The aim of this numerical experiment is to find the share of P replaced by As at which the density of InP (zinc blende) reaches 4.83 g/cm³, within 0.04 g/cm³, using PET-MAD-S 1.6 calculations in UPET. Runs are available at 0, 25, 50, 75 and 100 % and at no other setting.

A first calculation at 0 % gives a value of 4.71 g/cm³. With the first run placed at the outermost setting and its result below the target, every remaining candidate lies on one side. The next step is 25 %, and it gives 4.93 g/cm³. The search ends without a setting that satisfies the tolerance. Settings 0 % and 25 % are neighbours and their results enclose the target of 4.83 g/cm³, yet both miss it by more than allowed. Interpolating linearly between them places the target near 14 %, while the closest actual result, 4.93 g/cm³, belongs to 25 %.